## Which of the crystals that contain tin has the wanted minimum direct gap

This entry searches 11 crystals that contain tin for one with a minimum direct gap of 2.761 eV, within 0.100 eV. Candidates are calculated one by one with mBJ in VASP 6.6.1. Before these calculations, all structures had been relaxed with PBEsol.

The mean atomic mass of each candidate is already known:

```
candidate   structure  mean atomic mass (u)
SnPb2O6          C2/m                    70
KSn2BiO6       P4/mmm                    58
SnPbS4            I-4                    76
Al2GeSnO6          R3                    34
GeSnO4             C2                    43
SnPbBi2O6         R32                    84
SnCO4            P2_1                    32
SiSn3O8          C2/m                    43
HfSnO4             Cm                    60
SrAl2SnO6         R32                    36
Cd2Sn2SeS3         Cm                    80
```

For crystals that contain tin, earlier results indicate that the minimum direct gap is mostly smaller where the mean atomic mass is higher. The search uses this to decide which candidate to try. Run 1 is SrAl2SnO6. Its minimum direct gap comes out as 2.075 eV. That is too low. So the next candidate has a lower mean atomic mass: SnCO4, with 32 u. It gives 3.644 eV. By a straight line through the two latest results, the target lies near a mean atomic mass of 34 u. Al2GeSnO6 is closest among the rest, at 34 u, and gives 2.745 eV. This is the one that was looked for, with the target of 2.761 eV met.